**Picking one of the crystals of space group P2/m by its Young's modulus**

This search covers 13 crystals of space group P2/m. The target is a Young's modulus of 117.8 GPa, within 6.0 GPa. We run SevenNet-0 in SevenNet for one candidate at a time.

For each candidate, the volume per atom is known from earlier work. Here are the values.

| candidate | volume per atom (Å³) |
|---|---|
| TiIr3O8 | 11.0 |
| NbV3O8 | 11.0 |
| ScInO3 | 12.3 |
| MnCu5 | 12.0 |
| SiGe2SnO8 | 10.0 |
| ZrNb3O8 | 12.6 |
| Mn5Pd3Pt2 | 15.2 |
| FeNiPtIr | 13.3 |
| TiTa7 | 18.2 |
| Co3Cu5 | 11.5 |
| TiIrRu2O8 | 10.8 |
| Li2VAlO4 | 9.0 |
| Ca4Li7Al | 26.5 |

Among crystals of space group P2/m, the Young's modulus is mostly lower where the volume per atom is larger. This is known from earlier results. We choose candidates with it in mind. First we calculate TiIrRu2O8. Its Young's modulus is 180.9 GPa. Too high. We move to a larger volume per atom and choose FeNiPtIr, whose volume per atom is 13.3 Å³. The result is 156.4 GPa. The linear estimate for the volume per atom is about 17.2 Å³. No crystal left matches it exactly. TiTa7 comes closest with 18.2 Å³ and gives 29.9 GPa. We draw a straight line through the last two results. It points to a volume per atom of about 14.8 Å³. The closest remaining crystal is Mn5Pd3Pt2 (15.2 Å³). Its result is 100.6 GPa. Result of the search: none. The wanted crystal should have a volume per atom above 13.3 Å³ and below 15.2 Å³. This follows from the search rule and the results so far. But no candidate we have not yet tried is in that range. The closest we got was 100.6 GPa, for Mn5Pd3Pt2.